**Screening point defects in crystals that contain oxygen for a target substitution energy**

The search covers 14 point defects in crystals that contain oxygen, with the goal of a substitution energy of −2.455 eV within 0.300 eV. One candidate at a time is calculated with PET-OMat-S, run in UPET. Previous calculations supply the change in volume per atom of all candidates, as shown in the table below.

```
candidate,crystal structure,defect,change in volume (%)
Sc2AlGaO6,R3,"Sn-doped, cell of 40 atoms",1.38
KZn2BBr2O3,R32,"Cd-doped, cell of 63 atoms",1.04
Li6ZnO4,P4_2/nmc,"Ga-doped, cell of 44 atoms",0.53
Na3BiO4,P2/c,"Ge-doped, cell of 32 atoms",-2.92
Zr2SiGeO8,I-4,"Hf-doped, cell of 24 atoms",-0.51
ZrRuO4,Cmmm,"Bi-doped, cell of 24 atoms",5.15
AlPO4,I-4,"Ge-doped, cell of 30 atoms",0.81
Al2O3,C2/m,"Zr-doped, cell of 30 atoms",2.85
Mg2ZnO3,P-3m1,"Al-doped, cell of 24 atoms",1.71
GeSnO4,Pmn2_1,"Si-doped, cell of 24 atoms",-5.33
AlInO3,R3c,"Zn-doped, cell of 40 atoms",2.80
Sr2TaAlO6,C2/m,"Pb-doped, cell of 40 atoms",4.83
NaNO3,R-3c,"Ca-doped, cell of 40 atoms",-0.01
Zn2Al3InO8,Cm,"Ti-doped, cell of 28 atoms",2.28
```

In earlier results for point defects in crystals that contain oxygen, candidates with a larger change in volume per atom have mostly had a higher substitution energy. This is used here to narrow the choice.

The first calculation, for Ga-doped Li6ZnO4, yields a substitution energy of 0.091 eV.

The value is above the target. The next candidate therefore has a smaller change in volume per atom: Ge-doped Na3BiO4, at −2.92 %, gives −0.641 eV.

Since the last result is too high, Si-doped GeSnO4 is chosen next for its smaller change in volume per atom of −5.33 %. The calculation gives −2.532 eV.

This crystal is therefore the one that was looked for, and the search ends here.